# Picking a crystal with a given density from crystals of three elements

Goal: among 11 crystals of three elements, find one whose density is 5.57 g/cm³, allowing 0.10 g/cm³ either way. We run PBE in VASP for one candidate at a time. The table below gives the mean atomic mass of each candidate, which is known beforehand.

```
candidate  structure  mean atomic mass (u)
ZnBe4Ag        F-43m                  34.9
La4Bi2O3       P-6m2                 113.5
Mg3CdO4        Pm-3m                  31.2
Al2FeCo      Heusler                  42.2
NiBiO3          P4mm                  63.1
Zr6Sn2B        P-62m                  88.4
VCrSe2          C2/m                  65.2
Li6SeC         P-6m2                  16.6
Ga2SbP          Ima2                  73.0
Ti4CN3         Pm-3m                  30.7
Zr2MoN3         Immm                  53.4
```

For crystals of three elements, earlier results suggest that the mean atomic mass and the density tend to rise together: a higher mean atomic mass mostly means a higher density. That guides which candidate to try. The first candidate is NiBiO3, and its density comes out as 8.89 g/cm³. That is too high. The next candidate, Li6SeC, has a lower mean atomic mass (16.6 u) and gives 2.06 g/cm³. A linear estimate based on the last two results lands at a mean atomic mass of about 40.5 u. The nearest remaining candidate, Al2FeCo (42.2 u), gives 6.00 g/cm³. Drawing a straight line through the last two points, the target should be near a mean atomic mass of 39.4 u. We take ZnBe4Ag (34.9 u), the nearest one left, and get 5.54 g/cm³. ZnBe4Ag meets the target with 5.54 g/cm³, close enough to 5.57 g/cm³. That took four runs.